Which strain along [111] under uniaxial stress gives K2O (antifluorite) a uniaxial stress of 0.24 GPa within 0.03 GPa? Calculations with PET-OMAD-S in UPET answer this. Runs are restricted to -1.6, -0.8, +0.8 and +1.6 %, with no intermediate settings possible.

Starting from +1.6 % gives 0.29 GPa. The search moves to -0.8 %, because the value is too high and more stretching needs more tensile stress. The result there is -0.18 GPa. The results at -0.8 % and +1.6 % bracket the target. A run at +0.8 %, in between, yields 0.16 GPa. Between the neighbouring settings +0.8 % and +1.6 %, the result crosses 0.24 GPa, but neither setting lands within the tolerance. The nearest result is 0.29 GPa, at +1.6 %. Interpolating linearly between the two gives about +1.29 % for the target.

Below is a list of all runs, from first to last.

```
strain (%)  uniaxial stress (GPa)
1.6                          0.29
-0.8                        -0.18
0.8                          0.16
```